### Searching crystals that contain gallium for a target minimum direct gap

Among 14 crystals that contain gallium, we seek one with a minimum direct gap of 1.5 eV, allowing a deviation of 0.2 eV. Each candidate is calculated separately with AM05, using ABINIT. Structural relaxation was done in a separate, earlier step with PBEsol, and the values here were computed on the resulting structures. Before any calculation of the target property, the mean atomic mass of every candidate was already available, as listed below.

| candidate | structure | mean atomic mass (u) |
|---|---|---|
| GaInN2 | R3m | 53 |
| Ga3AlN4 | P-43m | 37 |
| Sc2GaN3 | I4/mmm | 34 |
| GaInP2 | R3m | 62 |
| MgZnAl3GaO8 | R3m | 26 |
| ScGaInN3 | P3m1 | 45 |
| AlGaInAs3 | P3m1 | 73 |
| GaInCu2O4 | P-3m1 | 47 |
| AlGa3Sb2P2 | Pmm2 | 68 |
| Sc3GaO6 | R3 | 30 |
| Ga3AlN4 | Pm | 37 |
| GaIn3O6 | R3 | 51 |
| GaN | wurtzite | 42 |
| Al3GaO6 | R3 | 25 |

Among crystals that contain gallium, earlier results indicate that a higher mean atomic mass mostly goes with a smaller minimum direct gap, so the search was steered by the mean atomic mass of each candidate.

The first candidate is Ga3AlN4 (P-43m), which gives 2.4 eV. Since the value lies above the target, the search moves to a higher mean atomic mass and takes ScGaInN3 (45 u), which yields 1.8 eV. The result is too high. A crystal with a higher mean atomic mass is chosen next, namely GaIn3O6, with 51 u, and the calculation gives 1.5 eV. That result matches the target of 1.5 eV, so this crystal is the one that was sought.